### Ga2Pt (antifluorite): matching a target strain normal to the plane by adjusting the biaxial strain in the (110) plane

Using GPAW 26.7.0 with PBEsol, we search for the biaxial strain in the (110) plane at which Ga2Pt (antifluorite) has a strain normal to the plane of 2.35 %, to within 0.30 %. Runs can be done at -2, -1, +1 and +2 %, but not at any setting in between or beyond.

At +1 %, the first result is -1.51 %. Physics helps here: a crystal that is stretched in a plane usually gets thinner across it. As the current value is too low, we move to -1 %. The result is 1.24 %. Drawing a straight line through the last two points puts the target near -1.8 %, so we run at -2 %, the closest setting available, and get 2.46 %. That meets the target of 2.35 %. The search is complete after three runs.